For BaTiO3 (R3m), the biaxial strain in the (0001) plane is changed until the minimum direct gap is 2.826 eV, within 0.009 eV. All runs are done with PBE in ABINIT. Before these calculations, the structures had been relaxed with r2SCAN. Only the values 0, +0.5, +1 and +1.5 % can be sampled in the calculations.

The search begins at 0 %, which gives 2.702 eV.

Run one used the outermost setting, and the value came out too low. The remaining settings are all on one side. The search moved to +0.5 %. This run gave 2.767 eV.

From a straight line through the last two points, the target lies at about +0.95 %. The run at +1 % gives 2.824 eV.

With 2.824 eV at +1 %, the target of 2.826 eV is met. In total, three runs were made.

Below is the full list of runs, in the order in which they were made.

```
strain (%)  minimum direct gap (eV)
0                             2.702
0.5                           2.767
1                             2.824
```